Calculations with PBEsol in VASP are used to determine the biaxial strain in the (001) plane at which the density of K2MgH4 (I4/mmm) equals 1.656 g/cm³, within 0.004 g/cm³. Calculations are available only at the following settings: 0, +1.2, +2.4 and +3.6 %.

A first calculation at +1.2 % gives 1.628 g/cm³. It is known that stretching a crystal usually lowers its density. As the value was too low, the search moved to 0 %, and the result was 1.656 g/cm³. The result agrees with the target of 1.656 g/cm³ within the tolerance, so no further runs were made.